Among 10 crystals of two elements, one with an effective hole mass of 0.17 mₑ (tolerance 0.02 mₑ) is sought. Candidates are calculated one after the other with rSCAN in GPAW 26.7.0.

The table below gives the minimum direct gap of the candidates, as obtained in earlier calculations.

```
candidate    structure  minimum direct gap (eV)
GeTe               R3m                      0.9
Si2Ge            P-3m1                      1.5
AlN           wurtzite                      5.0
BAs        zinc blende                      3.4
InP        zinc blende                      1.0
InP           wurtzite                      1.1
AlAs       zinc blende                      2.6
ZnS        zinc blende                      2.7
AlN          rock salt                      6.5
GaP        zinc blende                      2.3
```

Among crystals of two elements, a larger minimum direct gap has mostly gone together with a larger effective hole mass in earlier results. The search uses this as a guide.

Starting with AlN (rock salt), we obtain an effective hole mass of 0.57 mₑ. The result lies above the target. We therefore move to a smaller minimum direct gap and calculate AlAs (2.6 eV), which yields 0.26 mₑ. A straight line through the last two results places the target at a minimum direct gap of about 1.5 eV. The closest remaining candidate is Si2Ge (1.5 eV), which gives 0.18 mₑ. This crystal is the one sought, and the search ends with three runs in total.